## Tuning the density of ZrCo6Si3Ge3 (P-6m2) by varying the biaxial strain in the (0001) plane

In this example, the biaxial strain in the (0001) plane is sought at which the density of ZrCo6Si3Ge3 (P-6m2) reaches 7.51 g/cm³, within 0.01 g/cm³. The question is answered by calculations with PBEsol in VASP. The choice of settings is limited, since a run can be set up only at 0, +0.8, +1.6 and +2.4 %.

The first run is made at 0 %, and a value of 7.78 g/cm³ is obtained.

A value that is too high has been obtained. As stretching a crystal usually lowers its density, the next run is made at +0.8 %. This run yields 7.69 g/cm³.

The next setting is found with a straight line through the last two runs, which meets the target at about +2.40 %. At +2.4 %, the nearest setting available, a value of 7.51 g/cm³ is obtained.

The result is close enough to the target, 7.51 g/cm³, and no further runs are needed. In total, three runs were made.

All runs described above are listed in the table below, in the order in which they were made.

<table>
<tr><th>strain (%)</th><th>density (g/cm³)</th></tr>
<tr><td>0</td><td>7.78</td></tr>
<tr><td>0.8</td><td>7.69</td></tr>
<tr><td>2.4</td><td>7.51</td></tr>
</table>